Among 11 single layers that contain oxygen, one with an effective hole mass of 0.70 mₑ, within 0.10 mₑ, is to be found. Candidates are calculated one at a time with PBEsol in GPAW 26.7.0.

Values of minimum direct gap from earlier calculations are given for each candidate in the table below.

```
candidate,minimum direct gap (eV)
Ta2BiAsS4O4,2.199
SrBiO2F,1.377
GeO,2.092
Ta2BiPS4O4,2.402
ScTa2BiS4O4,1.812
YTa2BiS4O4,1.732
Ta2BiSbS4O4,2.114
CdBiClO2,3.193
MgH2O2,3.353
PtO2,2.200
W3MoO8,1.865
```

The choice was guided by earlier results for single layers that contain oxygen: where the minimum direct gap is larger, the effective hole mass is mostly larger as well. SrBiO2F is calculated first. Its effective hole mass comes out as 0.42 mₑ. The result is too low, so a crystal with a larger minimum direct gap is taken next: YTa2BiS4O4, with 1.732 eV. It gives 0.40 mₑ. For YTa2BiS4O4, the result went the wrong way, contrary to expectation from the minimum direct gap. Other factors evidently play a part. The search is continued. To bring the result up, W3MoO8 is calculated next, with a larger minimum direct gap of 1.865 eV. It gives 0.74 mₑ. The target of 0.70 mₑ is met by this crystal. The search is complete after three runs.